This section seeks, among 10 crystals of space group Pmm2, one whose volume per atom is 32.8 Å³ within 0.7 Å³. Each candidate is calculated in turn with MACE-MPA-0+D3(BJ) in MACE 0.3.16. Listed below is the mean atomic mass of each candidate, which is already known.

```
candidate,mean atomic mass (u)
TaVO5,44.6
TiZnCl2O2,36.0
Ti2BrN2Cl,39.9
BaSrZr2O6,50.3
NaAuICl,95.6
CdHg3Br8,112.8
Al3In3Sb5As,92.4
BaSrTi2O6,41.7
Ca2ZrTiO6,31.5
KLaHf2O6,63.1
```

Within crystals of space group Pmm2, earlier results show that the volume per atom is mostly larger where the mean atomic mass is higher. This tendency guides the selection.

The first candidate is BaSrZr2O6, with a volume per atom of 14.9 Å³. Since the value is too low, a crystal with a higher mean atomic mass is chosen next. This is CdHg3Br8, with 112.8 u, and it gives 33.3 Å³. Here the tolerance is met, and this crystal is the one that was looked for.